The aim here is to find the share of As replaced by P at which the Debye temperature of GaAs (zinc blende) equals 378 K to within 5 K. The calculations use PBEsol as implemented in VASP. Calculations are available only at 0, 25, 50, 75 and 100 %.

The first run, at 75 %, gives 404 K. The value exceeds the target, but one run alone does not reveal the direction to go. A second run at 25 % gives 354 K. A straight line through the last two runs reaches the target at about 49 %. The nearest available setting is 50 %, which gives 378 K. This meets the target 378 K within the tolerance, and no further run is needed.

All runs described in this section are collected in the following table, in the order in which they were performed.

```
share replaced (%),elastic Debye temperature (K)
75,404
25,354
50,378
```